On the biaxial strain in the (11-20) plane at which MoSe2 (P6_3/mmc) attains a set reflectance at 589 nm

For MoSe2 (P6_3/mmc), the biaxial strain in the (11-20) plane is varied until the reflectance at 589 nm equals 40.02 % within 0.06 %. All runs use r2SCAN+D3(BJ) (shifted to the DSH gap) in VASP. Calculations are possible at 0, +0.8, +1.6 and +2.4 % and at no other setting.

The first run is made at 0 %. Result: 40.77 %.

The result from the first run, made at one end of the settings, is too high. The search is thus confined to one side, and +1.6 % follows. The value obtained is 40.03 %.

With this, the target of 40.02 % is matched within the tolerance. The search ends here.